**Search over biaxial strain in the (0001) plane for a target strain normal to the plane in ZnCdO2 (R3m)**

We have been determining, by calculation with PBEsol in VASP 6.6.1, which biaxial strain in the (0001) plane gives ZnCdO2 (R3m) a strain normal to the plane of −0.4 % to within 0.1 %. Only the settings -1, -0.5, +0.5 and +1 % were available for runs, and no values between them have been computed.

We began at +1 % and obtained −0.9 %. Since a crystal that is stretched in a plane usually gets thinner across it, and the value found so far was too low, the search shifted to −0.5 %, where the result was 0.4 %. From a linear estimate based on the last two runs we expected the target at about +0.42 %, so we ran at +0.5 %, the closest setting available, and obtained −0.4 %. This lies within the tolerance, so the search ended here after three runs.